## Finding the biaxial strain in the (001) plane that gives GaSb (zinc blende) the wanted strain normal to the plane

I want to find the biaxial strain in the (001) plane at which GaSb (zinc blende) has a strain normal to the plane of 2.3 %, to within 0.2 %. The runs use PET-OMAD-S in UPET 0.3.1. The setup allows runs at -2.4, -1.2, +1.2 and +2.4 %, with no settings in between or beyond these.

The run at +2.4 % comes out at -2.5 %. So far the result is too low. It is known that a crystal that is stretched in a plane usually gets thinner across it. That points to -1.2 % as the next setting, and it gives 1.2 %.

A linear estimate from the last two points puts the target near -2.3 %. I run at -2.4 %, the closest setting, and get 2.4 %. With this result inside the tolerance, the search is complete after three runs.